**Choosing the share of S replaced by Se for a target band gap in MgCdS2 (P3m1)**

This section looks for the share of S replaced by Se that brings the band gap of MgCdS2 (P3m1) to 1.60 eV within 0.01 eV. Each run is a PBE+D3(BJ) calculation in VASP. All structures used here were first relaxed with PBEsol. The settings we are able to run are 0, 25, 50, 75 and 100 %, and no others.

Starting at 75 %, we obtain 1.56 eV. That is too low. One run does not tell us which way to go, so we make a second run at 100 %, which gives 1.42 eV. We moved away from the target, so the next run is at 25 %, on the other side. It gives 1.91 eV. Since the target falls between the runs at 25 % and 75 %, the next run is at 50 %, between the two. The result is 1.63 eV. No available setting hits the target. The settings 50 % and 75 % are neighbours, and 1.60 eV falls between their results without either coming close enough. The best we have is 50 %, which gives 1.63 eV. Interpolating linearly between them, the target would be reached at about 61 %.

All runs from this page are collected below, in the order in which they were done.

```
share replaced (%)  band gap (eV)
75                           1.56
100                          1.42
25                           1.91
50                           1.63
```